Task: find which of 11 crystals of space group Cm that contain nitrogen has a mean nearest-neighbour distance of 2.3008 Å, within 0.0200 Å. Mean nearest-neighbour distance calculated one candidate at a time with PET-MAD-S 1.6 in UPET.

Mean atomic mass is available for every candidate:

| candidate | mean atomic mass (u) |
|---|---|
| Al3Ga2InN6 | 34.9 |
| Hf2Si3GeN8 | 44.7 |
| Ta3Nb3C2N4 | 75.1 |
| Zr5HfCN5 | 59.7 |
| ScAl2GaN4 | 28.1 |
| Zr4HfC2N3 | 60.9 |
| Ta2W3CN4 | 98.1 |
| ScAl3B2N6 | 19.3 |
| In3SbAsN | 92.5 |
| Nb2V2CN3 | 42.7 |
| Y2Al3BN6 | 29.5 |

The choice of candidates relies on earlier results for crystals of space group Cm that contain nitrogen, in which a higher mean atomic mass has mostly come with a larger mean nearest-neighbour distance.

Run 1, In3SbAsN: mean nearest-neighbour distance 2.3904 Å. Too high, so the search moves to a lower mean atomic mass. Zr4HfC2N3, with 60.9 u, gives 2.2889 Å. That meets the target of 2.3008 Å, so this crystal is the one looked for. Stopped after two runs.